Finding a match in electron affinity among films with (11-20) faces

The question is which of 13 films with (11-20) faces has an electron affinity of 4.03 eV, within 0.04 eV. I calculated the electron affinity with PBEsol in GPAW 26.7.0, one candidate at a time. The crystal structures were relaxed beforehand with a different method, PBE.

For each candidate, the band gap is already available from earlier calculations:

| candidate | crystal structure | film | band gap (eV) |
|---|---|---|---|
| AlInSbAs(11-20) | R3m | 8.8 Å | 0.896 |
| GeTe(11-20) | R3m | 4.2 Å | 0.636 |
| BiSb(11-20) | – | 9 Å, Sb at the surface | 0.191 |
| Cd2SeS(11-20) | R-3m | 4.0 Å | 1.073 |
| Ga3InP4(11-20) | P3m1 | 9.9 Å | 1.499 |
| Ga2AsP(11-20) | P3m1 | 5.9 Å | 0.934 |
| Si3Sn(11-20) | R3m | 8.1 Å, H-capped | 1.159 |
| GeSn2C(11-20) | P3m1 | 7.9 Å | 0.342 |
| CsRbICl(11-20) | R3m | 10.2 Å | 3.534 |
| InAuSb2(11-20) | R3m | 6.8 Å | 0.184 |
| Al5Ga3In2N10(11-20) | – | 8 Å, In at the surface | 1.254 |
| AlGaIn2P4(11-20) | P3m1 | 8.1 Å | 1.763 |
| AlGaSbP(11-20) | R3m | 6.2 Å | 0.149 |

Among films with (11-20) faces, the earlier data show band gap and electron affinity mostly moving in opposite directions: a larger band gap usually means a smaller electron affinity. The choice of candidates follows that.

First up: Ga2AsP(11-20), with an electron affinity of 4.49 eV.

Too high. Moving to a larger band gap, the next candidate is Ga3InP4(11-20) (1.499 eV), which gives 3.85 eV.

Going by a straight line through the last two results, the target sits at roughly 1.340 eV in band gap. Next is Al5Ga3In2N10(11-20) (1.254 eV), the closest match left, at 4.01 eV.

It's within the tolerance, so this is the one. Total: three runs.